The aim is to find the pressure at which GaSe (R3m) has a lattice parameter a of 3.72 Å within 0.01 Å, using rev-vdW-DF2 calculations in VASP. Runs are available only at 0, 1.5, 3 and 4.5 GPa.

At 0 GPa, the starting point, the result is 3.79 Å.

The result so far is too high. Since pressure usually shortens the lattice parameters, the next run uses 3 GPa, which gives 3.73 Å. This is within the tolerance, and the search ends.